We searched for the biaxial strain in the plane normal to [001] at which KMgF3 (cubic perovskite) had an energy above the undeformed crystal of 4.0 meV/atom, allowing a deviation of 0.5 meV/atom. All runs used PBE in the unnamed code. We restricted ourselves to -3, -2.4, -1.8, -1.2 and −0.6 %, because no calculations could be carried out at any other setting.

As a starting point we chose −1.2 %. The result was 1.7 meV/atom. At this point the value was too low. We knew that the energy rises as the crystal is deformed further, so we chose −2.4 % as the next setting, on the side that this pointed to. It gave 7.1 meV/atom.

The runs at −2.4 % and −1.2 % bracketed the target. We picked −1.8 % between them and got 3.9 meV/atom. That was close enough, and the search ended here.